## In search of the right share of Bi replaced by Sb: the mean nearest-neighbour distance of InBi2 (P6/mmm)

Calculations with PBEsol, performed in VASP 6.6.1, are used to locate the share of Bi replaced by Sb at which InBi2 (P6/mmm) has a mean nearest-neighbour distance of 3.125 Å, within 0.008 Å. Calculations are available only at the following settings: 0, 25, 50, 75 and 100 %.

An initial run is made at 100 %, and it gives 3.095 Å. With the extreme setting of the first run giving too low a result, every remaining candidate lay on a single side of it. Of these, 50 % was tried next, and the calculation returned 3.166 Å. Drawing a straight line through the last two points places the target near 79 %. The run is made at 75 %, the nearest possible setting, and returns 3.124 Å. That is close enough to the target of 3.125 Å, so the search stops after three runs.